**Screening of crystals that contain oxygen for a specified band gap**

Which of 10 crystals that contain oxygen has a band gap of 7.220 eV, within 0.100 eV? Candidates are calculated one by one, using GLLB-SC in GPAW 26.7.0. Relaxed structures from PBE served as the starting point for these calculations.

The following table gives the known mean atomic mass for every candidate.

```
candidate         mean atomic mass (u)
Ba2MgB6O12 (R-3)                 26.47
Zr2HfO6 (P-3m1)                  50.77
AlBiO3 (R3m)                     56.79
NaMgBO3 (C2/c)                   17.68
SiO2 (rutile)                    20.03
ZrO2 (P4_2/nmc)                  41.07
TaNb2AsO10 (Pm)                  42.98
Ba3SrO4 (Pm-3m)                  70.45
SrO (rock salt)                  51.81
Si3SnO8 (Cmmm)                   27.58
```

Among crystals that contain oxygen, a higher mean atomic mass has generally gone with a smaller band gap in earlier results, and the search is steered accordingly.

We began with Zr2HfO6, which gives 6.324 eV. The value falls short of the target. We therefore moved to TaNb2AsO10, whose mean atomic mass is lower at 42.98 u, and obtained 3.157 eV. Contrary to the rule of thumb, TaNb2AsO10 took the value further from the target, which shows that more than the mean atomic mass is involved. Next comes NaMgBO3, chosen for its lower mean atomic mass of 17.68 u because the last result was too low, and it yields 7.263 eV. This is the crystal sought, and the search ends after three runs.